For GaN (zinc blende), I look for the pressure that brings the change in volume per atom to -1.0 %, with a tolerance of 0.2 %. Each run is a PBE calculation in CP2K 2026.2. I can only run the calculation at the following settings: 2, 4, 6 and 8 GPa.

A run at 6 GPa comes first, and it yields -3.2 %. Since the result lies below the target and one run says nothing about the direction, I add a run at 8 GPa, which gives -4.2 %. A linear estimate based on the last two runs gives about 1.6 GPa. Since 2 GPa is the nearest setting available, I run it and find -1.1 %. The result is close enough to the target, so I end the search after three runs.